Search over pressure for a target product of resistivity and mean free path in Be (hcp)

Using r2SCAN in the unnamed code, we searched for the pressure that brings the product of resistivity and mean free path of Be (hcp) to 18.551 ×10⁻¹⁶ Ω m², with a tolerance of 0.030 ×10⁻¹⁶ Ω m². The set of settings we were able to run comprises 0, 2.5, 5 and 10 GPa and nothing else.

The search opened with a run at 0 GPa, which gave 19.058 ×10⁻¹⁶ Ω m². After the first run, made at an extreme of the range, came out too high, the direction of the search was fixed, and the following run at 2.5 GPa produced 18.998 ×10⁻¹⁶ Ω m².

The value moved toward the target but did not reach it, so we pushed on to 10 GPa and obtained 18.536 ×10⁻¹⁶ Ω m². This lies within the tolerance, so the search ended here after three runs.